The task: among 15 crystals of space group Imm2, find one with a Young's modulus of 344.13 GPa, within 6.00 GPa. Each candidate takes a PET-OMat-S calculation in UPET 0.3.1, run one after another.

The table below lists the volume per atom of every candidate, taken from earlier calculations.

```
candidate,volume per atom (Å³)
Cd4HgTe5,36.494
NiPtRuSi6,14.904
Al3AsP2,21.706
Ga3AsP2,21.782
TiAl2Cu,15.134
TaNbGe2BiSb,20.138
CoRhRu,12.832
NaLi5S3,16.946
In3AsP2,27.468
Ga3BiSbP,27.836
CoPdPt,14.135
Al5As3P2,22.418
AlGa2SbAs2,25.815
AlIn2Sb3,34.249
Al2Se2S,25.209
```

In earlier results for crystals of space group Imm2, the Young's modulus mostly falls as the volume per atom rises, so a larger volume per atom points to a lower Young's modulus. This guides our choice.

First comes Al2Se2S: 41.18 GPa. This lies below the target. A crystal with a smaller volume per atom comes next, namely CoPdPt (14.135 Å³), and the result is 193.52 GPa. Too low. We pick a crystal with a smaller volume per atom, CoRhRu (12.832 Å³), and get 343.47 GPa. This is the crystal we were looking for.